The search looks among 12 crystals of space group C2/m for one with a minimum direct gap of 1.38 eV, to within 0.20 eV. Candidates are calculated one after the other with PBEsol in GPAW. The table below lists the formation energy of every candidate, taken from earlier calculations.

| candidate | formation energy (eV/atom) |
|---|---|
| Ca2TaBiO6 | -2.5773 |
| Sn2OF5 | -2.3102 |
| Y6ScInN8 | -1.6178 |
| Ti3Pb2O8 | -2.5164 |
| HfSiSn2O8 | -2.3597 |
| Lu2Si2O7 | -3.2242 |
| Ba3V4Pb3S16 | -0.9855 |
| Pb4TeSe3 | -0.4825 |
| Ge4Te3Se | -0.1260 |
| BaSr3F8 | -3.9103 |
| Sr2MgB2S6 | -1.2359 |
| WGe2O5 | -1.5952 |

The choice is guided by a trend seen in earlier results for crystals of space group C2/m: those with a higher formation energy mostly show a smaller minimum direct gap. The search starts with Ba3V4Pb3S16, whose minimum direct gap comes out as 0.99 eV. To bring the value up, a crystal with a lower formation energy is chosen: WGe2O5, at -1.5952 eV/atom. It gives 2.80 eV. On a straight line through the two latest results, the target corresponds to a formation energy near -1.1169 eV/atom. Next is Sr2MgB2S6, the closest of those left at -1.2359 eV/atom. It gives 1.64 eV. The search ended without a match. Judging by the results so far and the rule that guided the search, the wanted crystal should have a formation energy between -1.2359 eV/atom and -0.9855 eV/atom, but none of the untried candidates falls in that range. The closest result was that of Sr2MgB2S6, at 1.64 eV.